The aim is to find the biaxial strain in the (0001) plane at which Mo2Se3S (P-6m2) has an effective electron mass of 0.743 mₑ, within 0.008 mₑ. The runs use PBE+D3(BJ) in VASP 6.6.1. Calculations are available only at -1.5, -0.75, 0, +0.75 and +1.5 %.

The first run is made at 0 %. The result is 0.670 mₑ.

This is too low. One run does not show which way to go. A second run is made at +1.5 %. It gives 0.748 mₑ.

The value is within the tolerance of the target, so the search stopped.

Interpolation between the runs gives exactly 0.743 mₑ at about +1.404 %.